For Ru (hcp), the share of Ru replaced by Ir giving a density of 12.2 g/cm³ within 0.5 g/cm³ is located with SevenNet-0 calculations in SevenNet 0.13.0. The accessible settings are limited to 0, 25, 50, 75 and 100 %.

We start at 25 %, which gives 14.6 g/cm³. The value is too high. Since a single run gives no direction, a second run follows at 50 %, giving 17.1 g/cm³. A straight line through the last two runs reaches the target at about 1 %. The nearest available setting, 0 %, gives 12.0 g/cm³. This lies within tolerance, so the search stops after three runs.